The search covers 8 films that contain iodine, of which one with an ionisation energy of 3.269 eV, to within 0.040 eV, is required. Each candidate is calculated individually with PBE+D3(BJ) in VASP. The geometries were not optimised in this step, having previously been relaxed with PBEsol. The candidates, together with their band gaps from earlier calculations, are listed below.

| candidate | crystal structure | film | band gap (eV) |
|---|---|---|---|
| Cu5I2Cl3(110) | – | 9 Å, I at the surface | 0.865 |
| Hg2AsI(11-20) | R3m | 9.0 Å | 1.371 |
| BaSrPI(11-20) | R3m | 4.6 Å | 1.362 |
| NaI(110) | – | 11 Å, Na at the surface | 3.190 |
| CsI(110) | CsCl type | 15.9 Å | 3.510 |
| Na3Ag2I5(110) | – | 11 Å, Ag at the surface | 1.810 |
| BaIF(100) | P4/nmm | 11.5 Å | 3.633 |
| AgAsPI(110) | Pmm2 | 5.5 Å | 0.369 |

Earlier results for films that contain iodine show that those with a larger band gap mostly have a higher ionisation energy, and this guides the choice of candidates.

The search begins with BaIF(100), whose ionisation energy is calculated to be 5.120 eV. To lower the result, the search moves to a smaller band gap, selecting BaSrPI(11-20) (1.362 eV). The value obtained is 3.247 eV. The result matches the target of 3.269 eV, so this crystal is the one sought.